Using UPET with PET-OMAD-S, a series of runs for Al2O3 (R-3c) was made to locate the biaxial strain in the (0001) plane that gives a density of 4.009 g/cm³ to within 0.006 g/cm³. Only the settings -1, -0.5, 0, +0.5 and +1 % were accessible in the calculations.

Starting at 0 %, the calculation yields 3.950 g/cm³.

It is known that stretching a crystal usually lowers its density. With the current value too low, -1 % is chosen next and yields 4.008 g/cm³. That is close enough to 4.009 g/cm³, and the search concludes after two runs.